Task: find the biaxial strain in the (001) plane at which the strain normal to the plane of Si2As3PO14 (P1) reached −0.6 %, within 0.1 %. Calculations were run with PET-OMAD-S in UPET 0.3.1. Runs were possible only at -2, -1, +1 and +2 %.

Run 1 was made at +2 % and gave −1.3 %.

So far the result was too low. It is known that a crystal that is stretched in a plane usually gets thinner across it. On that basis +1 % was chosen next. It gave −0.7 %. This result was close enough to the target of −0.6 %, within the tolerance, and the search was finished.